**Which pressure gives Ge2Se6C (C222) the volume per atom we want**

You want to know what pressure brings the volume per atom of Ge2Se6C (C222) to 27.638 Å³, give or take 0.100 Å³. I find out with LDA in SIESTA. Keep in mind that the setup allows 0, 1.5, 3 and 4.5 GPa and nothing else.

At 0 GPa, the first run comes out at 29.635 Å³. The value so far is too high. Since pressure lowers the volume per atom, I move to 1.5 GPa, which gives 28.500 Å³. A straight line through the last two results points to about 2.6 GPa. I run 3 GPa, the closest setting available, and it gives 27.572 Å³. This lies within the tolerance, so I stop the search.